A bulk modulus of 178.19 GPa, within 5.00 GPa, is the target for a search among 9 crystals that contain silicon. Each candidate is calculated in turn with PBE in CP2K. The table below lists the volume per atom of each candidate, taken from earlier calculations.

| candidate | volume per atom (Å³) |
|---|---|
| NbSiC2 (P-4m2) | 12.457 |
| BaSiO3 (Amm2) | 13.931 |
| LuCo2SiGe (I4mm) | 14.783 |
| ZnHgSiS4 (I-4) | 23.325 |
| Si7Sn (P-43m) | 22.094 |
| SiSn3O8 (R-3) | 10.647 |
| CoPd2Si6 (I4/mmm) | 15.048 |
| CoRuSi2 (P4/mmm) | 11.762 |
| ZnSiN2 (R3m) | 10.845 |

Among crystals that contain silicon, a larger volume per atom has mostly gone with a lower bulk modulus in earlier results. The choice of candidate is guided by this.

For ZnHgSiS4, the first candidate, a bulk modulus of 39.26 GPa is obtained.

A smaller volume per atom is sought because the last value is too low. The candidate NbSiC2 (12.457 Å³) is taken and gives 188.67 GPa.

By linear estimate, the target corresponds to a volume per atom of about 13.219 Å³. The next candidate is therefore BaSiO3, whose volume per atom is 13.931 Å³. It gives 81.50 GPa.

The search is closed without a match. A volume per atom between 12.457 Å³ and 13.931 Å³ is called for by the results and the search rule, but none of the untried candidates lies in that interval. The nearest value was found for NbSiC2 (188.67 GPa).